Tuning the volume per atom of Ga4InSb4As (R3m) by biaxial strain in the (0001) plane

For Ga4InSb4As (R3m), the biaxial strain in the (0001) plane is sought at which the volume per atom comes to 29.47 Å³, with a tolerance of 0.09 Å³. Each run uses PET-OMat-S as implemented in UPET 0.3.1. The available runs are restricted to the settings -2, -1, 0, +1 and +2 %.

A first calculation at 0 % gives 30.09 Å³. It is known that stretching a crystal usually gives it more volume. With the present value too high, the appropriate next setting is -1 %, and it gives 29.63 Å³. The direction of the last step was correct, but the target was not reached. Continuing to -2 % gives 29.19 Å³. No available setting reproduces the target of 29.47 Å³ within the tolerance. It lies between the results for the neighbouring settings -2 % and -1 %, of which -1 % is closer, with 29.63 Å³. Linear interpolation between the two gives about -1.4 %.